The aim was to find the share of Se replaced by S for which Bi2Se3 (R-3m) has a lattice parameter c of 9.28 Å, to a tolerance of 0.03 Å. Calculations were carried out with SevenNet-l3i5+D3(BJ) in SevenNet 0.13.0. Runs are available at 0, 16.7, 50, 83.3 and 100 % and at no other settings.

An initial calculation at 50 % returned 9.59 Å. With the value too high and only one run available, the direction was uncertain, so a second calculation was carried out at 0 %. It gave 9.79 Å. As the result moved the wrong way, the next point was chosen on the opposite side, at 83.3 %, where the value was 9.37 Å. As the shift was in the right sense but too small, the search continued to 100 %, where the value was 9.29 Å. With this value inside the tolerance, the search was concluded.